Calculations with PBEsol in VASP are used to answer one question: at which share of Mn replaced by V does Mn2AlB2 (Cmmm) reach a lattice parameter c of 2.890 Å, within 0.010 Å? Runs can only be made at 0, 25, 50, 75 and 100 %.

At 0 %, the starting point, the value comes out as 2.798 Å. The opening run, at one extreme of the settings, fell short of the target. Because of this, only settings on one side are left. We try 25 % next and obtain 2.894 Å. The result lies within the tolerance, so no further runs are needed.